The question was which of 12 single layers has an electron affinity of 3.871 eV, within 0.100 eV. The electron affinity was calculated with PBE+D3 in SIESTA, for one candidate at a time.

The table below gives the band gap for each candidate, as obtained in earlier calculations.

```
candidate     band gap (eV)
CaCdCl4                4.26
InAgI4                 0.70
MgCl2                  6.28
ZnGa2Se4               0.48
SnO                    2.42
Bi2Sb2Te3Se3           0.79
BaSnF4                 4.44
InBr3                  2.81
BP                     0.93
Sb2S3                  0.77
MgCdBr4                3.59
ZnGa2S4                1.30
```

Earlier results for single layers show that those with a larger band gap mostly have a smaller electron affinity, and this was used to guide the choice of candidates.

1. The first candidate taken was BaSnF4, and its electron affinity came out as 0.995 eV.
2. Too low a result was obtained, and the next candidate, ZnGa2Se4, was picked for its smaller band gap of 0.48 eV. Its result is 4.196 eV.
3. The last two results, joined by a straight line, reach the target at a band gap of about 0.88 eV. The candidate nearest to this, BP (0.93 eV), gave 4.181 eV.
4. To bring the result down, ZnGa2S4 was taken next, as its band gap of 1.30 eV is larger. It gave 3.845 eV.

This lies within the tolerance, and the search was stopped after four runs, with this crystal as the result.